The aim is to find the strain along [010] under uniaxial stress that gives La2Ti2O7 (Cmc2_1) a minimum direct gap of 2.86 eV, to within 0.01 eV. Runs with WC in SIESTA 5.4.2 settle the question. Each crystal structure had first been relaxed with PBEsol, and these calculations build on that. Runs are available only at the following settings: -3.6, -2.4, -1.2 and 0 %.

The first run, at 0 %, gives 2.93 eV. Since the first value, taken at one end of the available settings, was too high, the remaining candidates all lie on a single side. Next comes -2.4 %, and it gives 2.86 eV. That is within the tolerance of the target, so the search ends after two runs in total.